The question is which of 10 crystals that contain iodine has a bulk modulus of 31 GPa, to within 1 GPa. The bulk modulus is calculated for one candidate at a time with the unnamed plane-wave code at the LDA level.

Previous calculations provide the formation energy for all of the candidates. These values are given below.

<table>
<tr><th>candidate</th><th>structure</th><th>formation energy (eV/atom)</th></tr>
<tr><td>Ba4I7Cl</td><td>Pm</td><td>-2.279</td></tr>
<tr><td>ZrPI</td><td>P3m1</td><td>-1.004</td></tr>
<tr><td>Ba4I5Cl3</td><td>Pm</td><td>-2.429</td></tr>
<tr><td>Ba2I2O</td><td>Ibam</td><td>-2.569</td></tr>
<tr><td>LaYI2O2</td><td>Imma</td><td>-3.137</td></tr>
<tr><td>Cs2TiI5Br</td><td>I4mm</td><td>-1.563</td></tr>
<tr><td>Sr4ICl7</td><td>Pm</td><td>-2.662</td></tr>
<tr><td>Ba4ICl7</td><td>Pm</td><td>-2.743</td></tr>
<tr><td>La2I3Br3</td><td>Amm2</td><td>-2.136</td></tr>
<tr><td>Cs2GeI5Br</td><td>I4mm</td><td>-1.212</td></tr>
</table>

Among crystals that contain iodine, a higher formation energy has generally gone together with a lower bulk modulus in earlier results. The search makes use of this. First in line is Cs2TiI5Br, with a calculated bulk modulus of 17 GPa. To raise the result, a candidate with a lower formation energy is needed, and Sr4ICl7 (-2.662 eV/atom) is calculated next, giving 46 GPa. Of the candidates not yet calculated, La2I3Br3, with a formation energy of -2.136 eV/atom, lies nearest to the linear estimate of -2.094 eV/atom. It gives 26 GPa. A linear estimate places the target at a formation energy of about -2.268 eV/atom, and the remaining candidate nearest to it is Ba4I7Cl, whose formation energy is -2.279 eV/atom. Its result is 29 GPa. Joining the last two results by a straight line suggests a formation energy near -2.374 eV/atom. Among those left, Ba4I5Cl3 (-2.429 eV/atom) is the nearest and gives 31 GPa. As the value lies within the tolerance of the target, this crystal is the one sought, found after five runs.